At which pressure does the minimum direct gap of In5AsP4 (I-4) come to 0.61 eV, within 0.03 eV? This was answered with PBE+D3 calculations in SIESTA. Runs were possible only at 0, 2, 4 and 6 GPa.

A first calculation at 4 GPa returned 0.78 eV.

Since the result was too high and the direction was not yet known, a run at 6 GPa was added. It returned 0.93 eV.

A straight line through the last two runs reached the target at about 1.7 GPa. The nearest available setting, 2 GPa, gave 0.62 eV.

The tolerance was met at this point, and the search for 0.61 eV was complete.